# Selecting from films that contain nitrogen by band gap

With r2SCAN in GPAW, the band gap of 8 films that contain nitrogen is calculated in turn to find one within 0.10 eV of 0.93 eV.

Earlier calculations supply the following values of mean nearest-neighbour distance:

| candidate | crystal structure | film | mean nearest-neighbour distance (Å) |
|---|---|---|---|
| Si2GeN4(010) | P2_1/m | 4.4 Å | 1.6971 |
| AlN(110) | zinc blende | 6.2 Å | 1.8210 |
| BN(110) | zinc blende | 3.8 Å | 1.4807 |
| In2AsN(100) | Pmn2_1 | 7.8 Å | 2.2263 |
| Al2PN(11-20) | P3m1 | 5.2 Å | 1.9611 |
| ZrBN2Cl(100) | I-4m2 | 3.9 Å | 1.6443 |
| Al7As5N2(110) | – | 14 Å, N at the surface | 2.2338 |
| ZrN(001) | rock salt | 11.4 Å | 2.2497 |

Earlier results for films that contain nitrogen show that those with a larger mean nearest-neighbour distance mostly have lower values of band gap. This guides the choice. The first result, for Al7As5N2(110), is 0.31 eV. The value is too low, so Al2PN(11-20) is tried next for its smaller mean nearest-neighbour distance of 1.9611 Å. It gives 1.86 eV. This is more than the target, which points toward a larger mean nearest-neighbour distance. In2AsN(100), with 2.2263 Å, gives 1.03 eV. In2AsN(100) meets the target with 1.03 eV, after three runs.